Among 11 crystals that contain sulfur, we searched for one with an elastic constant C44 of 23.9 GPa, within 2.0 GPa, calculating one candidate at a time with VASP at the PBEsol level. Table entries below give the volume per atom of each candidate as known from earlier calculations.

| candidate | volume per atom (Å³) |
|---|---|
| LiS3I (P6_3) | 33.3 |
| LiAgS (half-Heusler) | 17.1 |
| Al2CdS4 (spinel) | 19.2 |
| Sn3TeSeS (P3m1) | 26.8 |
| MgCd3Se3S (R3m) | 26.8 |
| Zn4SeS3 (P3m1) | 20.0 |
| TlCu2S2 (I4/mmm) | 18.3 |
| Sc2Ni3S2 (R-3m) | 14.5 |
| Mg2SeS (R-3m) | 18.8 |
| CsInS2 (R-3m) | 26.3 |
| Au3AsS3 (R3c) | 20.6 |

The choice among the candidates is guided by earlier results for crystals that contain sulfur, in which a larger volume per atom mostly came with a lower elastic constant C44.

We began with Au3AsS3, whose elastic constant C44 comes out as 13.7 GPa. The value lies below the target, and the next candidate, TlCu2S2, has a smaller volume per atom of 18.3 Å³. It yields 16.4 GPa. Being too low, this led us to a candidate with a smaller volume per atom, namely LiAgS (17.1 Å³), for which the calculation gives 24.0 GPa. With this result, the search has found the crystal it was looking for, after three runs.